Aim: among 10 films with (11-20) faces, find one with an ionisation energy of 5.5 eV (tolerance 0.1 eV). Each candidate is calculated in turn with HSE06@PBE, using GPAW. All crystal structures had first been relaxed with PBEsol.

Earlier calculations already give the band gap of every candidate. Listed below.

| candidate | crystal structure | film | band gap (eV) |
|---|---|---|---|
| ZnCdTe2(11-20) | R3m | 6.6 Å | 2.25 |
| ZnCdSeS(11-20) | P3m1 | 4.0 Å | 3.54 |
| Si(11-20) | P6_3/mmc | 7.7 Å, H-capped | 2.33 |
| Al2CS(11-20) | P3m1 | 3.4 Å | 2.73 |
| BN(11-20) | wurtzite | 8.9 Å | 5.30 |
| Al2O3(11-20) | R-3c | 4.8 Å | 4.73 |
| GaAlAs2(11-20) | P3m1 | 4.0 Å | 2.61 |
| MgTe(11-20) | wurtzite | 16.0 Å | 3.39 |
| MgCdTeS(11-20) | – | 8 Å, Te at the surface | 2.09 |
| Ga2AsP(11-20) | R3m | 5.9 Å | 0.85 |

Guide for the search: among films with (11-20) faces, the band gap and the ionisation energy have mostly risen together in earlier results, a larger band gap going with a higher ionisation energy.

Started with GaAlAs2(11-20). Its ionisation energy comes out at 6.1 eV. That is above the target. Moved to a smaller band gap with ZnCdTe2(11-20), at 2.25 eV. Result: 5.7 eV. The last two results, joined by a straight line, meet the target at a band gap of about 2.07 eV. Of the remaining crystals, MgCdTeS(11-20) (2.09 eV) is closest. It gives 5.5 eV. MgCdTeS(11-20) meets the target with 5.5 eV, after three runs.